Aim: find which of 15 crystals that contain nitrogen has a bulk modulus of 57.04 GPa, within 7.00 GPa. The bulk modulus is calculated with PET-OMat-S+D3(BJ) in UPET, one candidate at a time. For each candidate, earlier calculations provide the volume per atom. These values are listed below.

```
candidate	structure	volume per atom (Å³)
AlN	rock salt	8.2
AlInAsN3	P2_1	13.0
ScAlN2	Pmmn	9.8
In6As5N	P31m	25.9
ScIn2N3	Cmc2_1	15.2
InN	zinc blende	15.8
In5BN6	P31m	13.6
AlGaInB3P3N3	P3	12.2
YSc2N3	P-3m1	12.3
Sn3N4	P31c	17.0
Sr3NCl3	Pm-3m	26.4
AlGaInN3	C2/m	10.1
GaB3P2N2	Imm2	14.0
YScAlN3	P3m1	11.2
ScAl2Ga2N5	P-1	9.4
```

Guide for the search: in earlier results for crystals that contain nitrogen, the bulk modulus is mostly lower where the volume per atom is larger. The search starts with In5BN6. Result: 146.17 GPa. The result is too high. Next is a crystal with a larger volume per atom: Sn3N4, with 17.0 Å³. It gives 99.82 GPa. The last result is too high, so the search moves to a larger volume per atom. In6As5N (25.9 Å³) gives 59.83 GPa. The run for In6As5N gives 59.83 GPa. The target is met. Total: three runs.